## Effect of share of S replaced by Se on the formation energy of Ta2S5 (C2/m)

The target is a formation energy of -0.733 eV/atom for Ta2S5 (C2/m), within 0.030 eV/atom. To find the share of S replaced by Se that gives it, runs with vdW-DF-cx in SIESTA were made. For this search, the permitted settings are 0, 20, 60, 80 and 100 % and no others.

Starting at 100 %, the calculation yields -0.623 eV/atom. A value that is too high, from a first run at an extreme setting, leaves settings on one side only. Next in line was 80 %, which gave -0.723 eV/atom. The target of -0.733 eV/atom is met within the tolerance, and no further runs are needed.